Looking for a target elastic constant C12 among crystals of space group P4/m

We are looking for a crystal among 11 crystals of space group P4/m with an elastic constant C12 of 60.77 GPa, give or take 3.00 GPa. Each candidate is calculated in turn with PET-OMat-S in UPET 0.3.1. Here is the volume per atom of each candidate, taken from earlier calculations.

| candidate | volume per atom (Å³) |
|---|---|
| MgTa11Si8 | 15.904 |
| HfTi5Ge4 | 16.680 |
| HfTi5Ga4 | 16.991 |
| MgZr11Si8 | 18.678 |
| Al5Rh4Ir | 13.546 |
| Li2TaAsO6 | 10.505 |
| Al5Rh4Ru | 13.471 |
| Li2TaPO6 | 9.695 |
| Li4GaNi5 | 11.181 |
| GaNi5Hg4 | 15.064 |
| Li2TaSbO6 | 11.530 |

To choose among the candidates, we lean on earlier results for crystals of space group P4/m. In those, a larger volume per atom mostly came with a lower elastic constant C12. The first candidate, MgTa11Si8, gives 122.19 GPa. To bring the value down, we choose a crystal with a larger volume per atom, namely MgZr11Si8 (18.678 Å³). The result is 54.35 GPa. That is too low. The next candidate, HfTi5Ga4, has a smaller volume per atom (16.991 Å³) and gives 54.00 GPa. For HfTi5Ga4, the value went the wrong way despite the rule of thumb. Clearly the volume per atom does not tell the whole story, but we keep going. Since that falls short, we go for a smaller volume per atom. HfTi5Ge4, with a volume per atom of 16.680 Å³, gives 60.03 GPa. This is close enough to the target of 60.77 GPa, so the search ends with this crystal after four runs.